For Sc4AlGaN6 (C2/m), the biaxial strain in the (001) plane was varied to bring the density to 4.557 g/cm³, within 0.008 g/cm³. Each run was a PET-OMat-S calculation in UPET 0.3.1. For this question, the available settings were 0, +0.8, +1.6 and +2.4 %, and each run used one of these values.

I started at 0 %, which gave 4.614 g/cm³.

At this point the value was too high. From physics, stretching a crystal usually lowers its density. Following this, +0.8 % was run next and gave 4.557 g/cm³.

Since this lay within the tolerance, no further runs were needed, and two runs had been made in total.